Point defects in crystals that contain arsenic with a target change in volume per atom: a computational search

To identify which of 9 point defects in crystals that contain arsenic has a change in volume per atom of 1.34 % within 0.08 %, we compute the change in volume per atom of individual candidates sequentially with PBEsol in VASP. Earlier calculations provide the distance to the site's neighbours for every candidate, as summarised in the following table.

```
candidate     crystal structure                                                                defect  mean distance to neighbours (Å)
EuMnCoAs2                 I-4m2                                                                25% Ge                            2.325
Ga2In3Sb3As2                 Cm                                            Si-doped, cell of 30 atoms                            2.468
Ga6SbAs5                     R3                                            Ge-doped, cell of 24 atoms                            2.556
Al4SbAs3                  P-43m                                            Te-doped, cell of 32 atoms                            2.718
Tl3AsS3                     R3m  Sn-doped, +1.6% biaxial strain in the (0001) plane, cell of 28 atoms                            2.455
MoAs2                      C2/m                                                                25% Ta                            2.807
AlGaAsN                    P3m1                                                              12.5% Ge                            1.943
GaIn2AsP2                  Imm2                                            Cd-doped, cell of 30 atoms                            2.582
NbAs2                      C2/m                                                              8.33% Si                            2.635
```

Within point defects in crystals that contain arsenic, a larger distance to the site's neighbours has mostly been found together with a larger change in volume per atom in previous results, and this observation informs which candidate is examined next.

For the first candidate, NbAs2 with 8.33% Si, the calculation yields -0.72 %. This result is too low, so a crystal with a larger distance to the site's neighbours is chosen next: MoAs2 with 25% Ta, with a distance to the site's neighbours of 2.807 Å. It gives 1.78 %. From a straight line through the last two results, a distance to the site's neighbours of about 2.777 Å is expected to meet the target. The remaining candidate nearest to this is Te-doped Al4SbAs3, at 2.718 Å, giving 1.31 %. With this result, the desired crystal has been found after three runs in total.